This section looks for a density of 5.597 g/cm³, to within 0.100 g/cm³, among 10 crystals of two elements. The density of each candidate is computed separately with PBE+U in GPAW 26.7.0. For all candidates, the mean atomic mass is known in advance:

| candidate | structure | mean atomic mass (u) |
|---|---|---|
| Ni3O4 | Fd-3m | 34.30 |
| CdO | rock salt | 64.20 |
| ZnO | rock salt | 40.69 |
| CdO | wurtzite | 64.20 |
| CoO | rock salt | 37.47 |
| MgO | rock salt | 20.15 |
| ZnO | wurtzite | 40.69 |
| MgO | wurtzite | 20.15 |
| CaO | rock salt | 28.04 |
| Zn3O4 | Fd-3m | 37.16 |

For crystals of two elements, earlier results indicate that the density is mostly higher where the mean atomic mass is higher. The choice of candidates follows this.

Starting with CaO, the result is 3.288 g/cm³. This lies below the target. With its higher mean atomic mass of 40.69 u, ZnO (rock salt) is calculated next and gives 6.677 g/cm³. A straight line through the last two results puts the target at a mean atomic mass of about 36.66 u. Of the remaining candidates, Zn3O4 comes nearest (37.16 u) and gives 5.583 g/cm³. This crystal meets the target of 5.597 g/cm³ within the tolerance, and the search stops.